Picking a crystal from the crystals that contain carbon by its density

Using PET-OMat-S in UPET 0.3.1, I compute the density of one candidate after another among 11 crystals that contain carbon until one is at 4.0 g/cm³ to within 0.3 g/cm³. For each candidate I already have the mean atomic mass:

| candidate | mean atomic mass (u) |
|---|---|
| TaCr4C5 (R-3m) | 45 |
| TaNbWC3 (I4mm) | 82 |
| ZrSi5Ge2C4 (Pmm2) | 35 |
| ZrTaC (P3m1) | 95 |
| Ti3WC4 (R-3m) | 47 |
| Si4SnC5 (P3m1) | 29 |
| ZrTaInC (P-6m2) | 100 |
| Si2Ge3Sn2C (Amm2) | 65 |
| Zr2NbCN2 (I4mm) | 53 |
| HfTa2NbC4 (C2/m) | 85 |
| Li2P2C (I4/mmm) | 18 |

Among crystals that contain carbon, a higher mean atomic mass has mostly gone with a higher density in earlier results, so I let that guide the choice.

Candidate 1 is TaNbWC3. Result: 12.4 g/cm³. Above target. Next candidate: Li2P2C, mean atomic mass 18 u, which is lower. It gives 1.2 g/cm³. The linear estimate from the last two results is a mean atomic mass of about 34 u. The closest remaining candidate is ZrSi5Ge2C4, at 35 u, which gives 4.0 g/cm³. That matches 4.0 g/cm³ within tolerance, so I have my crystal.